Reaching a set density in Pt (fcc) by changing the share of Pt replaced by Cu

Target: a density of 18.9 g/cm³ for Pt (fcc), with a tolerance of 0.6 g/cm³. We vary the share of Pt replaced by Cu and calculate each case with MEAM in LAMMPS. The settings we can actually compute are 0, 25, 50, 75 and 100 %, and no others.

The first run, at 50 %, gives 15.9 g/cm³.

Too low, and with a single point the direction is unclear. A second run at 25 % gives 18.7 g/cm³.

That is within the tolerance, so the search stops here.